Which of 14 crystals of space group R-3c has a volume per atom of 15.23 Å³, within 1.00 Å³, is examined here with PBE in VASP 6.6.1, the volume per atom being calculated for one candidate at a time.

The following table gives the mean atomic mass of every candidate, which is known in advance.

| candidate | mean atomic mass (u) |
|---|---|
| SnH3 | 30.4 |
| Sc3I2 | 77.7 |
| Ga2O3 | 37.5 |
| In3P2 | 81.3 |
| Si3Se2 | 48.4 |
| AlH3 | 7.5 |
| Ca2Sb3 | 89.1 |
| Sr | 87.6 |
| Bi2Se3 | 131.0 |
| Ga2Si3 | 44.7 |
| Sn3Se2 | 102.8 |
| Ge3Se2 | 75.2 |
| Ti2Cl3 | 40.4 |
| In3F2 | 76.5 |

In earlier results for crystals of space group R-3c, crystals with a higher mean atomic mass were mostly found to have a larger volume per atom, and this was taken into account in choosing the next candidate.

1. The search is begun with Si3Se2, giving 28.66 Å³.
2. The result lies above the target. Accordingly, AlH3, whose mean atomic mass of 7.5 u is lower, is calculated next and gives 8.54 Å³.
3. A linear estimate from the two most recent results suggests a mean atomic mass of roughly 21.1 u. The closest candidate left is SnH3, at 30.4 u, which yields 15.54 Å³.

The target of 15.23 Å³ is reached within the tolerance, and the search was completed after three runs with this crystal.